Finding the right phonon-limited resistivity at 300 K among crystals that contain aluminium

We looked among 10 crystals that contain aluminium for one whose phonon-limited resistivity at 300 K came to 16.68 μΩ cm, within 1.00 μΩ cm, calculating one candidate after another with r2SCAN in the unnamed code.

For each candidate, the Drude plasma energy was known from previous calculations. These values are collected in the following table.

```
candidate,structure,Drude plasma energy (eV)
TiTaAlW,P4mm,3.0
AlCuIr,P3m1,5.7
TaAl3Ni2,P4/mmm,4.8
Al3CoNiRu,P3m1,4.2
TiAl,P-3m1,4.5
Al2NiRu,P4/mmm,5.0
TiAl2Cu,P4/mmm,4.7
AlRh2W,P4/mmm,5.4
La3AlO,Pm-3m,3.9
Hf2AlSi2,Immm,4.4
```

The choice of candidates drew on a pattern seen earlier in crystals that contain aluminium: where the Drude plasma energy was higher, the phonon-limited resistivity at 300 K was mostly lower.

1. The first candidate was TiTaAlW, with a phonon-limited resistivity at 300 K of 49.32 μΩ cm.
2. The value was too high, pointing to a higher Drude plasma energy. The next candidate, TaAl3Ni2 with 4.8 eV, gave 13.47 μΩ cm.
3. Joining the last two results with a straight line suggested a Drude plasma energy near 4.6 eV. TiAl, at 4.5 eV, was the nearest remaining choice and gave 41.16 μΩ cm.
4. Fitting a straight line to the two latest results gave a Drude plasma energy of about 4.8 eV. The nearest remaining candidate, TiAl2Cu with 4.7 eV, yielded 16.48 μΩ cm.

This was the crystal in question, since its value lay within the tolerance of the target.